For Y2C3 (I-43d), which biaxial strain in the (001) plane brings the density to 5.01 g/cm³, give or take 0.01 g/cm³? We find out by running r2SCAN in VASP. Keep in mind that the runs are limited to 0, +0.75, +1.5 and +2.25 %.

The first run, at 0 %, gives 5.07 g/cm³.

We are too high at the moment. Recall that stretching a crystal usually lowers its density. Following that, we try +1.5 % next, which gives 4.96 g/cm³.

A linear estimate from the last two points puts the target near +0.82 %, so we run at +0.75 %, the closest setting, and get 5.01 g/cm³.

That is within the tolerance, so the search ends here after three runs.